# Selecting from crystals that contain sulfur for a required static permittivity

Among 10 crystals that contain sulfur, we search for one whose static permittivity is 7.0 within 0.2. The candidates are calculated one by one with r2SCAN+D3(BJ), using the unnamed code. The candidates and their minimum direct gap, as known from earlier calculations, are these:

| candidate | structure | minimum direct gap (eV) |
|---|---|---|
| InPSe2S2 | C2 | 2.5 |
| AgGaS2 | I-42d | 1.6 |
| ZnCu2SiS4 | Pmn2_1 | 1.9 |
| WS2 | R3m | 2.0 |
| CdS | P6_3mc | 1.6 |
| SnSeS | P3m1 | 1.8 |
| Mg4CdSe4S | Imm2 | 2.8 |
| MgS | P6_3mc | 4.2 |
| Zn2AlCuS4 | I-42m | 2.3 |
| SnS2 | Fd-3m | 1.6 |

In crystals that contain sulfur, as earlier results show, the static permittivity mostly decreases as the minimum direct gap becomes larger. This served as our guide in the search.

For MgS, the first candidate, the calculated static permittivity is 6.2. The result is below the target. We therefore pick Mg4CdSe4S, whose minimum direct gap is smaller at 2.8 eV, and obtain 7.0. This crystal is the one the search was after. Finding it took two runs in total.